The lattice parameter b of GaB3N4 (Imm2) as we varied the pressure

The question was at which pressure the lattice parameter b of GaB3N4 (Imm2) would reach 12.19 Å, within 0.08 Å, and we answered it with PET-OMAD-S+D3(BJ) calculations in UPET 0.3.1. Only the settings 0, 2, 4, 6 and 8 GPa are admissible for the calculations.

We opened with a run at 0 GPa. It returned 13.21 Å. Since pressure usually shortens the lattice parameters, and our value was too high, we went to 4 GPa next. It came out at 12.03 Å. Between 0 GPa and 4 GPa the result crossed the target, so 2 GPa came next. That run gave 12.41 Å. So the search ended without a setting that hit 12.19 Å. The results for 2 GPa and 4 GPa sat on either side of it, and no setting lay between those two. Neither was within the tolerance. The nearer was 4 GPa, giving 12.03 Å. By linear interpolation the target would have been reached at about 3.2 GPa.